Finding the strain along [1-100] under uniaxial stress that gives WMoSe2S2 (P-3m1) a chosen minimum direct gap

At which strain along [1-100] under uniaxial stress does the minimum direct gap of WMoSe2S2 (P-3m1) come to 1.378 eV, within 0.005 eV? We answer this with PBEsol calculations in SIESTA 5.4.2. The crystal structures were relaxed beforehand with r2SCAN+D3(BJ). We can run the calculation at -1, -0.5, 0, +0.5 and +1 %, and at no other setting.

The first run is at -1 %. It gives 1.405 eV. An extreme setting was tried first. The value there is too high. Only one direction is left open. Setting -0.5 % is run next. It yields 1.380 eV. This is within the tolerance. The search ends.